Searching among crystals of space group C2 for a crystal with a prescribed formation energy

We search 15 crystals of space group C2 for a crystal with a formation energy of −0.424 eV/atom, accepting deviations up to 0.030 eV/atom. Each candidate is calculated separately with PET-OMat-S in UPET 0.3.1. The candidates are listed below together with their mean atomic mass, which is known beforehand.

| candidate | mean atomic mass (u) |
|---|---|
| Ga4Co6GeSn3 | 75.8 |
| In2Cu2Se3S | 78.2 |
| Cd2HgTeSeS | 110.7 |
| Cd2CuAg3Sn2Se8 | 92.6 |
| Al8Ni2PtRu | 52.4 |
| Cd2Ge2Bi2AsP | 111.7 |
| Al2B3N5 | 15.6 |
| TaGaAs | 108.5 |
| Zr3HfSi6Ge2 | 63.8 |
| Cd4Hg2Te4SeS | 122.7 |
| ZrTi2TaSi6Ge2 | 56.8 |
| TiNbSi3Ge | 49.6 |
| Al3Mo3Si2Ge | 55.3 |
| In3Au7 | 172.3 |
| Ta2Nb4CN2 | 85.9 |

Since earlier results for crystals of space group C2 show a higher formation energy mostly accompanying a higher mean atomic mass, this relation serves as a guide in the search.

The calculation for TiNbSi3Ge, the first candidate, yields −0.492 eV/atom.

The result is below the target, so we continue with ZrTi2TaSi6Ge2, a candidate with a higher mean atomic mass (56.8 u), and obtain −0.472 eV/atom.

Because the last result is too low, we move to Zr3HfSi6Ge2, whose mean atomic mass of 63.8 u is higher. The calculation yields −0.523 eV/atom.

Contrary to the guiding rule, Zr3HfSi6Ge2 moved the result away from the target, indicating that more than the mean atomic mass is involved. We continue with the remaining candidates. Since the result lies below the target, we turn to a crystal with a higher mean atomic mass, namely In2Cu2Se3S at 78.2 u. It gives −0.449 eV/atom.

This crystal thus meets the target within the tolerance, which concludes the search after four runs.